### CuPt3 (Pmmm): lattice parameter a against pressure

At what pressure does the lattice parameter a of CuPt3 (Pmmm) reach 2.7313 Å, within 0.0020 Å? To be settled by PET-MAD-S 1.6 calculations in UPET. The available settings are 0, 2.5, 5, 7.5 and 10 GPa. No runs are possible between or beyond them.

Starting at 0 GPa gives 2.7481 Å.

As the value is too high and pressure usually shortens the lattice parameters, the search moves to 5 GPa. This gives 2.7306 Å.

This is close enough to 2.7313 Å, so the search ends here, after two runs.

The runs, interpolated, would give exactly 2.7313 Å at about 4.80 GPa.